At which pressure does Al2TeSe4 (I4/m) reach a c-axis lattice thermal conductivity at 300 K of 5.84 W/(m K), within 0.07 W/(m K)? This is determined by calculations with PET-OMat-S in UPET. The data set contains runs at 0, 0.5, 1 and 1.5 GPa and at no other settings.

At 0 GPa, the first calculation yields 5.37 W/(m K). The search started at an end of the setting range. That run gave a value below the target, so the remaining candidates all lie on one side of it. 0.5 GPa is next and gives 5.88 W/(m K). This value meets the target within the tolerance, and the search is finished after two runs. The interpolated setting for exactly 5.84 W/(m K) is about 0.461 GPa.